**Matching a required density within a set of crystals that contain lithium**

Among 11 crystals that contain lithium, one is sought whose density equals 4.461 g/cm³ within 0.300 g/cm³. The candidates are calculated one after the other with rev-vdW-DF2 in CP2K. The mean atomic mass is known for every candidate and is given in the following table.

```
candidate   structure  mean atomic mass (u)
LiInTe2         P-4m2                    94
LiPd2Sb       Heusler                    85
Li2Pd             R3m                    40
RbLiI2         P4/mmm                    87
LiPd2Sn       Heusler                    85
Li3Y            Fm-3m                    27
Li7Ge2           Cmmm                    22
LiGeBO4           I-4                    22
LiAuSb         P4_222                   109
KLiTe          P4/nmm                    58
NaLiSc2Te4     P4/mmm                    79
```

The choice is guided by earlier results for crystals that contain lithium: where the mean atomic mass is higher, the density is mostly higher as well.

The search begins with RbLiI2. Its density is calculated to be 3.505 g/cm³. The result lies below the target. The next choice is therefore LiInTe2, whose mean atomic mass of 94 u is higher. Its result is 4.695 g/cm³. The search is thus complete: this crystal meets the requirement within the tolerance.